Screening of gold-doped crystals for a target substitution energy

Among 11 gold-doped crystals, one with a substitution energy of 7.631 eV, within 0.300 eV, was sought. The substitution energy was calculated for one candidate at a time with MACE at the MACE-MPA-0+D3(BJ) level.

The candidates are listed below together with their distance to the site's neighbours, taken from earlier calculations.

<table>
<tr><th>candidate</th><th>crystal structure</th><th>defect</th><th>mean distance to neighbours (Å)</th></tr>
<tr><td>TiNiSn</td><td>I-4m2</td><td>Au-doped, +0.75% biaxial strain in the (001) plane, cell of 24 atoms</td><td>2.696</td></tr>
<tr><td>MgZnCd2Te4</td><td>I-4</td><td>Au-doped, cell of 32 atoms</td><td>2.758</td></tr>
<tr><td>ZnN2O6</td><td>Pa-3</td><td>Au-doped, cell of 36 atoms</td><td>2.374</td></tr>
<tr><td>WS2</td><td>P6_3/mmc</td><td>Au-doped, cell of 24 atoms</td><td>2.513</td></tr>
<tr><td>MgAl2SiO6</td><td>P-3m1</td><td>Au-doped, cell of 40 atoms</td><td>2.170</td></tr>
<tr><td>MgSiN2</td><td>Pna2_1</td><td>Au-doped, cell of 32 atoms</td><td>2.249</td></tr>
<tr><td>ZnIn2SnAs4</td><td>I-42m</td><td>Au-doped, cell of 32 atoms</td><td>2.520</td></tr>
<tr><td>Y2NiPdBi2</td><td>R3m</td><td>Au-doped, cell of 24 atoms</td><td>2.921</td></tr>
<tr><td>Cu2ZnSnSe4</td><td>I-42m</td><td>Au-doped, cell of 32 atoms</td><td>2.571</td></tr>
<tr><td>SrTiO3</td><td>I4/mcm</td><td>Au-doped, cell of 40 atoms</td><td>2.046</td></tr>
<tr><td>CdCuAgSiS4</td><td>I-4</td><td>Au-doped, cell of 32 atoms</td><td>2.501</td></tr>
</table>

The selection is guided by earlier results for gold-doped crystals, in which a larger distance to the site's neighbours mostly went with a lower substitution energy. A first calculation for Au-doped TiNiSn gave 0.636 eV. A result below the target was obtained, so Au-doped MgSiN2 was selected, having a smaller distance to the site's neighbours of 2.249 Å. The calculation gave 5.012 eV. The value falls short of the target. Accordingly, Au-doped SrTiO3, whose distance to the site's neighbours is smaller at 2.046 Å, was calculated next and yielded 10.954 eV. A linear estimate from the last two results indicated a distance to the site's neighbours of about 2.160 Å. The nearest remaining candidate, Au-doped MgAl2SiO6 (2.170 Å), yielded 7.836 eV. This crystal meets the tolerance and is recorded as the result of the search, which required four runs.